## Screening crystals that contain gallium for a wanted value of the maximum zone-centre phonon frequency without LO shift

The maximum zone-centre phonon frequency without LO shift is to be calculated with PET-OMAD-S in UPET, one crystal at a time, until one of 13 crystals that contain gallium is found with a value of 522.2 cm⁻¹, within 30.0 cm⁻¹.

The mean atomic mass of each candidate is already known and is listed below.

<table>
<tr><th>candidate</th><th>mean atomic mass (u)</th></tr>
<tr><td>Ga2In4As3P3 (Cm)</td><td>76.37</td></tr>
<tr><td>Ga5BSb2N4 (P3m1)</td><td>54.91</td></tr>
<tr><td>Al2Ga3Sb4As (R3m)</td><td>82.51</td></tr>
<tr><td>Sc3Ga3WO12 (R3)</td><td>37.89</td></tr>
<tr><td>Al2GaAs2P (P3m1)</td><td>50.75</td></tr>
<tr><td>GaAgTeSe (P3m1)</td><td>96.04</td></tr>
<tr><td>GaIn2SbAs2 (I-4m2)</td><td>95.16</td></tr>
<tr><td>Sc3Al2GaN6 (Cm)</td><td>28.55</td></tr>
<tr><td>Ga3As2P (Imm2)</td><td>65.00</td></tr>
<tr><td>Ti3GaC2 (P6_3/mmc)</td><td>39.56</td></tr>
<tr><td>AlGa2Sb3 (P3m1)</td><td>88.62</td></tr>
<tr><td>ScGa2B3As6 (P3m1)</td><td>55.53</td></tr>
<tr><td>Ga2HgS4 (I-4)</td><td>66.90</td></tr>
</table>

Earlier results for crystals that contain gallium show that those with a higher mean atomic mass mostly have a lower maximum zone-centre phonon frequency without LO shift. This guides the choice of the next candidate.

The first candidate is Ga2HgS4, with a maximum zone-centre phonon frequency without LO shift of 354.6 cm⁻¹. Since the value is too low, the next crystal should have a lower mean atomic mass. The choice is Al2GaAs2P, at 50.75 u, and it yields 416.6 cm⁻¹. The value is too low, so the search turns to a lower mean atomic mass: Ti3GaC2, at 39.56 u, gives 665.5 cm⁻¹. The search ends here without a match. From the results so far and the rule that guided the search, the wanted crystal should have a mean atomic mass between 39.56 u and 50.75 u, but none of the untried candidates falls in that range. The closest result was that of Al2GaAs2P, with 416.6 cm⁻¹.